## Searching oxygen-doped crystals that contain nitrogen for a wanted substitution energy

The task is to find, among 9 oxygen-doped crystals that contain nitrogen, one with a substitution energy of -2.49 eV within 0.10 eV. Each candidate is calculated in turn with PBE in the unnamed plane-wave code. For each candidate, earlier calculations provide the distance to the site's neighbours:

```
candidate,crystal structure,defect,mean distance to neighbours (Å)
Si3Ge3N8,P-6,"O-doped, cell of 42 atoms",1.8999
Hf5C3N2,R-3m,"O-doped, cell of 30 atoms",2.3939
CrMo7N8,Cm,"O-doped, cell of 32 atoms",2.2727
TaNbN2,Imm2,"O-doped, cell of 32 atoms",2.2576
Hf3Ti2N5,C2/m,"O-doped, cell of 30 atoms",2.3080
Zr4HfC2N3,Cm,"O-doped, cell of 30 atoms",2.3856
ScN,P6_3/mmc,"O-doped, cell of 32 atoms",2.2254
ScInN2,P4/mmm,"O-doped, cell of 32 atoms",2.3652
Si3N4,P31c,"O-doped, cell of 28 atoms",1.9212
```

Among oxygen-doped crystals that contain nitrogen, a larger distance to the site's neighbours has mostly gone with a lower substitution energy in earlier results, so the search uses this as a guide.

The search begins with O-doped Si3N4, which gives 0.77 eV. Too high. Next is O-doped ScInN2, chosen for its larger distance to the site's neighbours of 2.3652 Å, and it gives -2.60 eV. Too low. Next is O-doped Hf3Ti2N5, chosen for its smaller distance to the site's neighbours of 2.3080 Å, and it gives -1.34 eV. Answer: none of the remaining candidates. To reach the target of -2.49 eV, the wanted crystal would need a distance to the site's neighbours from 2.3080 Å to 2.3652 Å, judging by the results so far and the rule used in the search. No untried candidate lies in that range. The nearest result came from O-doped ScInN2, at -2.60 eV.